The task is to find which of 9 crystals of space group I4mm comes to a formation energy of −1.61 eV/atom, allowing 0.07 eV/atom. The candidates are calculated with rVV10 in VASP 6.6.1, one at a time. The table below lists the volume per atom of each candidate, taken from earlier calculations.

```
candidate  volume per atom (Å³)
CdAgSb3                   27.37
HfNiPbO4                  13.11
In4BiSb3                  31.00
MoSiGe                    14.80
CdPdSb3                   25.62
CdPtSb3                   26.02
Ga4BiSb3                  27.43
WSiGe                     14.87
HfPtPbO4                  14.75
```

Earlier results for crystals of space group I4mm show that those with a larger volume per atom mostly also have a higher formation energy. This was used to guide the choice of candidates.

1. Ga4BiSb3 is calculated first, with a result of 0.04 eV/atom.
2. Since the result is above the target, a crystal with a smaller volume per atom is chosen next. This is HfNiPbO4, whose volume per atom is 13.11 Å³, and it gives −2.00 eV/atom.
3. The last two results give a straight line. The target lies at a volume per atom of about 15.85 Å³. Of the candidates left, WSiGe is closest (14.87 Å³). It gives 0.03 eV/atom.
4. A straight line through the two latest results points to a volume per atom near 13.45 Å³. The remaining candidate closest to this is HfPtPbO4 (14.75 Å³). The calculation yields −1.62 eV/atom.

Since this lies within the tolerance, this crystal is the one being searched for.